For CoRh (WC type), the biaxial strain in the (10-10) plane is varied until the strain normal to the plane comes within 0.2 % of 1.1 %, with each setting calculated in SevenNet 0.13.0 at the SevenNet-l3i5 level. Calculations can be performed only at -2.4, -1.2, +1.2 and +2.4 %.

Starting at −2.4 %, the first result is 2.6 %. The value obtained so far is too high. Since a crystal that is stretched in a plane usually gets thinner across it, the next run is made with +1.2 %, which gives −1.1 %. The last two runs are joined by a straight line, which meets the target at roughly −0.9 %. A run at −1.2 %, the nearest available setting, yields 1.2 %. This result is accepted as within the tolerance, and the search is concluded.

The table below lists each run described above, in the order of execution.

```
strain (%)  normal strain (%)
−2.4                      2.6
1.2                      −1.1
−1.2                      1.2
```